**Search for a target maximum atomic spin moment among crystals of two elements**

This section identifies which of 8 crystals of two elements has a maximum atomic spin moment of 2.84 μB, within 0.03 μB. The maximum atomic spin moment is calculated for one candidate at a time with AM05 in Quantum ESPRESSO.

Earlier calculations give the volume per atom of each candidate, as listed in the following table.

| candidate | structure | volume per atom (Å³) |
|---|---|---|
| CoPt | CsCl type | 13.0 |
| FePd3 | Cu3Au type | 14.0 |
| MnAu | CsCl type | 15.4 |
| MnNi3 | Cu3Au type | 10.6 |
| FePt3 | Cu3Au type | 14.2 |
| MnZn | CsCl type | 12.6 |
| FeCo | CsCl type | 10.9 |
| FeNi3 | Cu3Au type | 10.5 |

Earlier results for crystals of two elements show that those with a larger volume per atom mostly have a larger maximum atomic spin moment. This trend guides the choice of candidates. The initial calculation, for FeNi3, yields 2.79 μB. A result below the target calls for a crystal with a larger volume per atom. The next candidate, MnNi3 (10.6 Å³), gives 2.85 μB. The target of 2.84 μB is reached by MnNi3, with 2.85 μB, after two runs.